## Finding the biaxial strain in the (001) plane that gives WMoO6 (P2_1/m) a chosen volume per atom

At which biaxial strain in the (001) plane does the volume per atom of WMoO6 (P2_1/m) equal 14.62 Å³, within 0.03 Å³? Calculations with PBE in VASP settle it. Only 0, +1, +2 and +3 % can be used. Other settings are not available for runs.

First run: at 0 %, the value is 14.46 Å³. So far the result is too low. Since stretching a crystal usually gives it more volume, the search moves to +1 %. That run gives 14.62 Å³. This lies within the tolerance. The search took two runs.